## Search over the biaxial strain in the (001) plane for a desired minimum direct gap of SiGeN2O (Cm)

Which biaxial strain in the (001) plane gives SiGeN2O (Cm) a minimum direct gap of 3.71 eV, within 0.02 eV? To find out, we ran PBEsol calculations in GPAW at several settings. We were able to run the calculations at -1, 0, +1 and +2 %, and at no other settings.

Starting at 0 %, we obtain 3.58 eV.

The first value is too low. A run at -1 % is needed to establish the direction, and it gives 3.71 eV.

The search is therefore complete after two runs.